The question is which of 13 crystals that contain oxygen has a band gap of 1.26 eV, to within 0.20 eV. The band gap is calculated for one candidate at a time with PW91 in VASP.

The table below gives the formation energy of every candidate, taken from earlier calculations.

```
candidate,formation energy (eV/atom)
LaYSc2O6 (P4/mmm),-3.3007
HfO2 (rutile),-3.6390
LaVO4 (I4_1/amd),-3.1419
HfMoCO (P3m1),-1.0282
HfO2 (Pca2_1),-3.6390
ZrHfVO6 (P3m1),-3.0196
ZrSiO4 (Cmmm),-2.9182
ZrHfSiGeO8 (Pmmm),-2.6872
ScTaO4 (P-4m2),-3.1443
SrFeO2 (P4/mmm),-1.5534
MnCr2O4 (spinel),-1.8469
Re2MoO9 (Cmmm),-1.7568
Na2VZnO4 (P-6m2),-1.7583
```

Among crystals that contain oxygen, a higher formation energy has mostly gone with a smaller band gap in earlier results. The search uses this as a guide. A first run on Na2VZnO4 returns a band gap of 0.00 eV. The value falls short, so we pick ZrSiO4, with a lower formation energy of -2.9182 eV/atom. Result: 1.41 eV. This crystal is the one sought, and the search ends.